The question is which pressure brings the lattice parameter a of CsLaCl4 (R-3m) to 4.9816 Å, within 0.0100 Å. Calculations with WC in SIESTA answer it. The set of possible settings is limited to 0, 1.5, 3, 4.5 and 6 GPa.

At 6 GPa, the first result is 4.8485 Å. The value so far is too low. It is known that pressure usually shortens the lattice parameters. This points to 4.5 GPa. The run there gave 4.8867 Å. Right direction, too small a step. The next setting is 3 GPa. It yields 4.9286 Å. A straight line through the last two results points to roughly 1.1 GPa. The next run uses 1.5 GPa, the nearest setting. It yields 4.9840 Å. This is close enough to 4.9816 Å. The search is complete.